Biaxial strain in the (100) plane required for a given density in ZrHfO4 (Pban)

At what biaxial strain in the (100) plane does the density of ZrHfO4 (Pban) come to 8.54 g/cm³, within 0.02 g/cm³? Calculations with PET-OMAD-S in UPET answer this. Results are available solely for -1, 0, +1 and +2 %.

Initially, at +2 %, the value is 8.16 g/cm³. With the current value too low, the search moves to +1 %, because stretching a crystal usually lowers its density. This setting gives 8.28 g/cm³.

A straight line through the last two runs reaches the target at about −1.2 %, and the nearest available setting, −1 %, gives 8.55 g/cm³. The target of 8.54 g/cm³ is thus met within the tolerance.